The question addressed here is at which thickness of a hydrogen-capped film with (11-20) faces the ionisation energy of Si3Sn (R3m) reaches 5.26 eV, within 0.02 eV, and it is answered by HSE06 calculations in VASP. Structural relaxation had been performed earlier with PBE, and the resulting crystal structures were used as they were. Calculations are available only at 6.1, 8.1, 10.2 and 12.2 Å, so the answer can be given only in terms of these settings.

The first setting tried is 10.2 Å, which gives 4.98 eV. The value lies below the target, but one run alone cannot show which way to go, and a second run at 8.1 Å therefore follows. It gives 5.07 eV. The direction was right but the step was too small, so the search moves on to 6.1 Å, where the result is 5.25 eV. With this value inside the tolerance, the search is complete, having taken three runs in total.